The task was to determine the biaxial strain in the (11-20) plane that brings the strain normal to the plane of LiO (P6_3/mmc) to 0.64 % within 0.10 %. I used PBEsol in VASP for this. As it stands, we can compute results at -3, -1.5, +1.5 and +3 % and at no other settings.

The starting point was -3 %, where the result was 1.37 %.

It is known that a crystal that is stretched in a plane usually gets thinner across it. As the value was too high, the next run used -1.5 %, and the result was 0.67 %.

As this is within the tolerance, no further runs were needed. The search took two runs in total.